This section finds, by r2SCAN+rVV10 calculations in VASP 6.6.1, the biaxial strain in the (0001) plane at which the minimum direct gap of BN (P-6m2) comes within 0.020 eV of 4.701 eV. Calculations are available only at 0, +1.5, +3 and +4.5 %.

The search begins at 0 % with a result of 5.090 eV. Run 1 was placed at a boundary setting and returned a value above the target. All remaining candidates lie on one side of it. The next run, at +1.5 %, returned 4.958 eV. By a linear estimate from the two latest runs, the target lies at about +4.4 %. The run is made at +4.5 %, the nearest possible setting, and gives 4.694 eV. The deviation from the target 4.701 eV is within the tolerance, so the search stops here.